Calculations with r2SCAN+D3(BJ) in VASP, carried out for one candidate at a time, are used to find which of 8 crystals of three elements has a band gap of 1.95 eV within 0.08 eV. Before these calculations, the structures had been relaxed using HSE06. For each candidate, the mean atomic mass is available in advance:

```
candidate         mean atomic mass (u)
AlInP2 (I-42d)                    50.9
Ga4SbP3 (P6_3mc)                  61.7
CdCN2 (R-3m)                      38.1
HgCN2 (R-3m)                      60.2
AlSiP3 (Pnma)                     29.6
SrSnO3 (I4/mcm)                   50.9
CuInS2 (I-42d)                    60.6
Ga2SbP (Pmc2_1)                   73.0
```

Earlier calculations on crystals of three elements indicate that mean atomic mass and band gap mostly move in opposite directions: a higher mean atomic mass usually accompanies a smaller band gap. The candidates are chosen accordingly. The search begins with CdCN2, whose band gap comes out as 2.76 eV. The value lies above the target. The search therefore moves to AlInP2, with a higher mean atomic mass of 50.9 u, and obtains 1.99 eV. With its result inside the tolerance, this crystal is the one sought, and no further candidates are examined.